The strain along [0001] under uniaxial stress at which the density of GaInAsP (P3m1) reaches 4.80 g/cm³, within 0.01 g/cm³, is sought. It is determined by calculations with PBE in VASP 6.6.1. Runs are limited to the following settings: -3, -2, -1 and 0 %.

The search is begun at -3 %, where 4.89 g/cm³ is found. The current value being too high, the next setting is taken on the side indicated by the fact that stretching a crystal usually lowers its density. At -1 %, 4.84 g/cm³ is found.

A linear estimate from the last two results places the target near +0.6 %. The closest setting available is 0 %, which yields 4.81 g/cm³. The result agrees with the target, 4.80 g/cm³, to within the tolerance. The search is therefore stopped.